## Screening crystals of space group Cm for a target formation energy

Which of 13 crystals of space group Cm has a formation energy of -0.795 eV/atom, within 0.030 eV/atom? We calculate the formation energy one candidate at a time with PET-OMAD-S in UPET 0.3.1.

Below, each candidate is given with its volume per atom from prior calculations.

```
candidate,volume per atom (Å³)
Zn5CdTe3Se3,26.1
Si4Ge2C,17.4
ZnCdHg2Te4,32.8
MgCd7Te5Se3,31.6
Ga4AsN3,13.8
Al4As3P,22.2
AlInS3,20.7
AlIn4As4P,26.4
Zn2Cd2SeS3,22.6
Y3Sc2Al3N8,11.3
HfSiGeN4,10.6
Ta5NbN3,13.1
ScAl2Ga3N6,11.5
```

For crystals of space group Cm, a higher formation energy has mostly been found together with a larger volume per atom, and the selection relies on this. First, Y3Sc2Al3N8 is calculated, yielding -1.552 eV/atom. The value is too low. Next comes Zn2Cd2SeS3, with a larger volume per atom of 22.6 Å³, giving -0.671 eV/atom. The last two results, joined by a straight line, point to a volume per atom of roughly 21.0 Å³. AlInS3, with 20.7 Å³, is nearest among those left and returns -0.793 eV/atom. With the target of -0.795 eV/atom met, this crystal is the one sought, found after three runs.